At which biaxial strain in the (001) plane does the density of SrZrO3 (I4/mcm) come to 5.176 g/cm³, within 0.020 g/cm³? This is determined with CHGNet 0.3.0+D3(BJ) in the chgnet package. Runs exist for -2.4, -1.2, 0, +1.2 and +2.4 % and for no other setting.

The calculation at 0 % comes first and gives 5.348 g/cm³.

The result is too high. It is known that stretching a crystal usually lowers its density, which points to +2.4 %. The run at +2.4 % gives 5.168 g/cm³.

The target of 5.176 g/cm³ is thus met within tolerance, after two runs.

Between the runs, interpolation gives about +2.29 % for exactly 5.176 g/cm³.